Calculations with LDA in CP2K 2026.2 are used to find which of 11 crystals that contain aluminium has a band gap of 0.674 eV. Candidates are taken one by one, and a deviation of up to 0.100 eV is accepted. The structures come from an earlier relaxation with r2SCAN.

The known mean atomic masses of the candidates are listed below.

| candidate | mean atomic mass (u) |
|---|---|
| ScAlN2 (R-3m) | 25.0 |
| AlGaIn2BSb5 (C2) | 94.6 |
| AlIn3N4 (Pm) | 53.4 |
| Al3Cu3Ag (R3m) | 54.2 |
| Al4In2BiAs4P (P3m1) | 73.1 |
| YScAl2N4 (P4/mmm) | 30.5 |
| Y7AlN8 (Cm) | 47.6 |
| Zn2AlGa3O8 (R-3m) | 35.4 |
| Al5InAs6 (P3m1) | 58.3 |
| ScAlCd4O7 (P6_3/mmc) | 48.7 |
| GaAlN2 (R3m) | 31.2 |

The search relies on a trend seen in earlier results for crystals that contain aluminium. Those with a higher mean atomic mass mostly have a smaller band gap.

First comes YScAl2N4, with a band gap of 0.317 eV. The result is below the target. A crystal with a lower mean atomic mass is next, ScAlN2 at 25.0 u, and it gives 0.626 eV. This is the crystal the search was aiming for.